## Searching crystals of space group P4mm for a target maximum atomic spin moment

The task is to find, among 10 crystals of space group P4mm, a crystal whose maximum atomic spin moment lies within 0.10 μB of 3.02 μB. Candidates are calculated one after the other with PBE+U in VASP.

Earlier calculations give the following volume per atom for each of the candidates.

\begin{tabular}{lr}
\hline
candidate & volume per atom (Å³) \\
\hline
La3ScMn2O8 & 14.3 \\
SrEuMg5Si3 & 23.9 \\
Ba3EuF8 & 18.0 \\
NaCo2BiO6 & 12.8 \\
SrCa3Mn2O8 & 12.2 \\
LaEuGa7Ni & 20.0 \\
HfMnPb2O6 & 13.2 \\
La3GdBr4O4 & 24.2 \\
EuScNi4B4 & 12.0 \\
BaEu3Cl4F4 & 21.3 \\
\hline
\end{tabular}

Since earlier results for crystals of space group P4mm show a larger volume per atom mostly going with a larger maximum atomic spin moment, the volume per atom is used to guide the choice.

1. The search starts with SrEuMg5Si3, which gives a maximum atomic spin moment of 6.74 μB.
2. With the value too high, a candidate with a smaller volume per atom follows. HfMnPb2O6, whose volume per atom is 13.2 Å³, gives 3.29 μB.
3. According to a straight line through the last two results, a volume per atom of about 12.4 Å³ should meet the target. The closest of the remaining crystals is SrCa3Mn2O8, with 12.2 Å³, which gives 2.96 μB.

This is the crystal sought, since its result meets the target of 3.02 μB.